**Results of the ionisation energy search over films with (110) faces**

Which of the 10 films with (110) faces has an ionisation energy of 5.78 eV, give or take 0.10 eV? I checked one candidate at a time with HSE06@PBE calculations in GPAW 26.7.0. Before these calculations, I relaxed the structures with PBE.

Here is the band gap for each candidate, taken from earlier calculations:

```
candidate     crystal structure                     film  band gap (eV)
Y2Si2O7(110)                  –   11 Å, O at the surface           5.85
AgInTe2(110)              I-42d                    7.0 Å           1.71
HgTe(110)                     –  14 Å, Te at the surface           0.73
ZnBeSe2(110)              I-42d                    5.8 Å           3.04
GaAs(110)           zinc blende                   22.4 Å           1.12
InAs(110)                     –  11 Å, As at the surface           1.04
GeO2(110)                rutile                    6.3 Å           3.36
BN(110)             zinc blende                    6.4 Å           3.73
CdTe(110)           zinc blende                    9.3 Å           2.04
Li2Te(110)         antifluorite                   11.5 Å           3.33
```

Earlier results for films with (110) faces show that those with a larger band gap mostly have a higher ionisation energy as well, so I used that to guide the choice.

1. The first candidate was ZnBeSe2(110), and its ionisation energy came out as 6.58 eV.
2. With the result too high, CdTe(110) came next because of its smaller band gap (2.04 eV). It gave 5.73 eV.

Since this is within the tolerance, this crystal is the answer, found after two runs.